Here we search 14 crystals of two elements for one with a Fermi velocity of 3.91 ×10⁵ m/s, with a tolerance of 0.40 ×10⁵ m/s. Each step is a PBE calculation in SIESTA for a single candidate. The structures used here were relaxed beforehand with LDA, another method. Each candidate's mean atomic mass is known in advance and appears in the table.

| candidate | structure | mean atomic mass (u) |
|---|---|---|
| AlAu2 | I4/mmm | 140.3 |
| AlRu | R-3m | 64.0 |
| GePb | R-3m | 139.9 |
| NiCu | P4/mmm | 61.1 |
| FePt | CsCl type | 125.5 |
| NiCu3 | R-3m | 62.3 |
| TaRe | Cmmm | 183.6 |
| CuSn | NiAs type | 91.1 |
| CrP | NiAs type | 41.5 |
| FeNi3 | Cu3Au type | 58.0 |
| CuPt | R-3m | 129.3 |
| FeNi | CsCl type | 57.3 |
| Ge3C | P3m1 | 57.5 |
| CoIr | R-3m | 125.6 |

Among crystals of two elements, earlier results show that the Fermi velocity is mostly higher when the mean atomic mass is higher. This guides our choice of candidate.

1. To begin, we take TaRe, which gives 7.10 ×10⁵ m/s.
2. To bring the value down toward the target, we try AlAu2, with a lower mean atomic mass of 140.3 u. The result is 11.87 ×10⁵ m/s.
3. Against our expectation, AlAu2 gives a result further from the target. Clearly more than the mean atomic mass matters here, and we carry on. We are above the target, so we go to CrP, whose mean atomic mass of 41.5 u is lower. This gives 3.67 ×10⁵ m/s.

This lies within the tolerance, so the search ends with this crystal.